The question here is at which biaxial strain in the (001) plane the volume per atom of Na3ScCl6 (P2_1/c) reaches 23.84 Å³, within 0.04 Å³. Calculations with PBE in GPAW are used to answer it. Within this work, runs are possible at -2.4, -1.6, -0.8 and 0 % and at no other settings.

The first run, at 0 %, gives 24.34 Å³.

It is known that stretching a crystal usually gives it more volume. With the present value too high, the next run therefore uses -0.8 %, which yields 24.12 Å³.

The last two runs, joined by a straight line, place the target at about -1.82 %. At -1.6 %, the nearest setting to that, the result is 23.91 Å³.

The direction was right but the step too small, so the run continues further at -2.4 %, which yields 23.73 Å³.

The search ends without a match. Between -2.4 % and -1.6 %, which are neighbours among the available settings, the result passes the target of 23.84 Å³, yet both values stay outside the tolerance. Of the two, -1.6 % comes closest, at 23.91 Å³, and linear interpolation places the target near -1.91 %.